To find the strain along [0001] under uniaxial stress for which the minimum optical phonon frequency of ScInN2 (R-3m) equals 133.4 cm⁻¹ within 0.5 cm⁻¹, we run a series of PBEsol calculations in the unnamed code. We can run calculations at -2.25, -1.5, -0.75 and 0 %, and at no other settings.

A first calculation at -0.75 % yields 136.7 cm⁻¹. This is too high, and a single run does not show which way to go, so a second run follows at -2.25 %. It gives 143.3 cm⁻¹. A straight line through the last two runs reaches the target at about 0.00 %. The nearest available setting is 0 %, which gives 133.2 cm⁻¹. This run meets the target. At 0 % we obtain 133.2 cm⁻¹, and the search ends after three runs.